Among 9 crystals that contain gallium, the one with a density of 4.88 g/cm³ is to be found, to within 0.07 g/cm³. The candidates are calculated one at a time in VASP with PBE. The mean atomic mass of each candidate is already known and is listed in the following table.

```
candidate   structure  mean atomic mass (u)
Ga3SbAs2        I-4m2                  80.1
Ga2In2As3P        R3m                  78.1
Ga8As7P            Pm                  69.6
Ga5InSb3P3         Cm                  76.8
ZnGa2Te4          I-4                 102.2
Al2GaAs3         Imm2                  58.1
CaGa2Si2O8      P-3c1                  28.0
CaYGaO4          I4mm                  37.5
Al5GaSbP5          Cm                  40.1
```

Among crystals that contain gallium, a higher mean atomic mass has mostly been found together with a higher density in earlier results. The search is guided by this rule.

The first candidate is CaGa2Si2O8, for which a density of 3.37 g/cm³ is obtained. The result lies below the target. For this reason Ga8As7P is taken next, as its mean atomic mass is higher (69.6 u). A value of 4.95 g/cm³ is obtained. Since the result is close enough to the target, 4.88 g/cm³, this crystal is taken as the answer.